### Exercise: the biaxial strain in the (100) plane that gives VAlO4 (I-4m2) a chosen effective hole mass

Find the biaxial strain in the (100) plane at which VAlO4 (I-4m2) has an effective hole mass of 1.956 mₑ, within 0.005 mₑ. The runs use PW91 in SIESTA 5.4.2. The available settings are limited to -0.5, 0, +0.5 and +1 %.

Start at -0.5 %: the result is 1.898 mₑ. Since the first run sat at the end of the range and came out too low, the search can move in one direction only. Step: +0.5 %, giving 1.957 mₑ. This is within the tolerance, and the search stops here, after two runs. Exactly 1.956 mₑ would lie at about +0.483 %, by interpolation between the runs.